For SiO2 (P6_322), we seek the share of Si replaced by Sn that yields a formation energy of −2.5725 eV/atom to within 0.0800 eV/atom, by means of HSE06 calculations in VASP 6.6.1. Runs are available exclusively at 0, 25, 50, 75 and 100 %, and no intermediate settings were examined.

An initial run at 100 % yields −1.3382 eV/atom. The starting setting lay at the end of the available range and produced a value that was too high. Only settings on one side are thus admissible, and 50 %, tested next, gives −2.1520 eV/atom. A straight line through the last two runs reaches the target at approximately 24 %. The nearest available setting, 25 %, gives −2.5605 eV/atom. This value meets the target within the tolerance, and no further calculations are required.